**Tuning the mean nearest-neighbour distance of ZrTiSe4 (P-4m2) by pressure**

Question: at which pressure does the mean nearest-neighbour distance of ZrTiSe4 (P-4m2) reach 2.6045 Å, within 0.0010 Å? Calculations with PBEsol in VASP are used to answer it. Only the following settings can be checked: 0, 0.5, 1 and 2 GPa.

The first run, at 0 GPa, gives 2.6149 Å. The value so far is too high. Since pressure usually brings the atoms closer together, the next run moves to 0.5 GPa, which gives 2.6115 Å. The next setting comes from a straight line through the last two runs, which hits the target at roughly 1.53 GPa. Nearest available is 2 GPa, with 2.6023 Å. The runs at 0.5 GPa and 2 GPa fall on either side of the target. At 1 GPa, in between, the value is 2.6085 Å. The search ends without a match. The target of 2.6045 Å lies between the results for 1 GPa and 2 GPa, two neighbouring settings, but neither is within tolerance. The closest is 2 GPa, with 2.6023 Å. A straight line between the two results reaches the target at about 1.65 GPa.

Each run discussed so far appears in the following table, listed in the order it was made.

```json
[
  {"pressure (GPa)": 0, "mean nearest-neighbour distance (Å)": 2.6149},
  {"pressure (GPa)": 0.5, "mean nearest-neighbour distance (Å)": 2.6115},
  {"pressure (GPa)": 2, "mean nearest-neighbour distance (Å)": 2.6023},
  {"pressure (GPa)": 1, "mean nearest-neighbour distance (Å)": 2.6085}
]
```